Which strain along [1-100] under uniaxial stress gives SiC (R3m) a volume per atom of 10.478 Å³, allowing 0.010 Å³? The answer comes from calculations with non-SCC DFTB, run in DFTB+. Runs can only be done at -1.5, -0.75, 0, +0.75 and +1.5 %. Nothing in between is available.

The first run, at 0 %, gives 10.541 Å³. The value so far is too high. Since stretching a crystal usually gives it more volume, the next run moves to -1.5 %, which gives 10.427 Å³. Joining the last two results by a straight line gives about -0.83 % for the target. At -0.75 %, the nearest setting, the result is 10.483 Å³. This meets the tolerance, which ends the search after three runs.

For reference, the runs are collected here in the order in which they were carried out.

| strain (%) | volume per atom (Å³) |
|---|---|
| 0 | 10.541 |
| -1.5 | 10.427 |
| -0.75 | 10.483 |